Here we ask which of 12 single layers that contain tellurium comes within 0.01 states/eV per atom of a density of states near the Fermi level of 0.50 states/eV per atom. Calculations with LDA in GPAW are run for one candidate after another.

From earlier calculations, we already know the mean nearest-neighbour distance of each candidate. The table below lists these values.

| candidate | mean nearest-neighbour distance (Å) |
|---|---|
| Ga2Te2Se | 2.6405 |
| ZrSn2Te6 | 2.8748 |
| HfTe2 | 2.8343 |
| ZrVTe2Se2 | 2.5735 |
| In2Te3 | 2.8774 |
| TiTe2 | 2.7183 |
| NbTeSe | 2.6270 |
| ReMoTe4 | 2.6575 |
| ZrTe2 | 2.8535 |
| MnGe2Te4 | 2.6803 |
| ZrMoTe2Se2 | 2.6167 |
| ZrNbTe2Se2 | 2.6515 |

We can use what earlier results tell us about single layers that contain tellurium. In these, the ones with a larger mean nearest-neighbour distance mostly have a lower density of states near the Fermi level, and this steers the search. First up is In2Te3. Its density of states near the Fermi level is 0.40 states/eV per atom. We are too low, which points to a crystal with a smaller mean nearest-neighbour distance. With 2.8343 Å, HfTe2 fits, and it gives 0.31 states/eV per atom. Here the rule of thumb did not hold, since HfTe2 moved the result away from the target. The mean nearest-neighbour distance is only part of the picture, and the search continues. We are too low, which points to a crystal with a smaller mean nearest-neighbour distance. With 2.7183 Å, TiTe2 fits, and it gives 0.50 states/eV per atom. This is the crystal we were looking for.